Among 9 crystals of space group I-4, we look for one with a band gap of 1.63 eV, within 0.10 eV. The band gap is calculated with LDA+U using SIESTA, for one candidate after another. These calculations start from structures that had been relaxed with PBEsol, not with the method used for the values themselves.

Each candidate's mean atomic mass is known in advance. The values are as follows.

```
candidate  mean atomic mass (u)
V2AsPO8                    28.0
LiAuRe2O8                  58.7
CuAuRe2O8                  63.4
Al2AsPO8                   24.0
NaCuRe2O8                  48.9
B2AsPO8                    21.3
KAuRe2O8                   61.4
NaAuRe2O8                  60.0
NaInRe2O8                  53.2
```

In earlier results for crystals of space group I-4, the mean atomic mass and the band gap have mostly moved in opposite directions, so that a higher mean atomic mass usually means a smaller band gap. We follow this pattern when choosing the next candidate. For the first candidate, CuAuRe2O8, the band gap is 1.19 eV. That is too low, so the next candidate should have a lower mean atomic mass: LiAuRe2O8, at 58.7 u. It gives 1.22 eV. As the value falls short of the target, a crystal with a lower mean atomic mass is chosen next. This is NaInRe2O8, at 53.2 u, and the result is 1.68 eV. With this result the search ends: this crystal is the one that was looked for.